### Selecting a crystal with a set mean nearest-neighbour distance from crystals that contain tin

Among 9 crystals that contain tin, the workflow seeks one with a mean nearest-neighbour distance within 0.040 Å of 2.102 Å, calculating the mean nearest-neighbour distance with SevenNet-0 in SevenNet for one candidate at a time.

Known mean atomic mass for all candidates:

```
candidate,structure,mean atomic mass (u)
CsKSnH6O6,R3,26.18
SiGeSn2,Imm2,84.53
MgZn2Sn3O6,P3m1,50.60
Mg2Cd2SiSnO8,Imm2,39.16
Ti3Sn,P6_3/mmc,65.58
ScRe6Sn6,P6/mmm,144.19
CaTi2Sn2,P4/nmm,74.65
Sn4As3P,Pm-3m,91.32
Cu4SiSnO8,P2/m,37.78
```

Within crystals that contain tin, candidates with a higher mean atomic mass have mostly shown a larger mean nearest-neighbour distance in earlier results, which directs the selection.

Starting with Mg2Cd2SiSnO8, the result is 1.923 Å. Since the value is too low, the next candidate is MgZn2Sn3O6, whose mean atomic mass is higher (50.60 u). Result: 2.083 Å. This crystal is the match, found after two runs.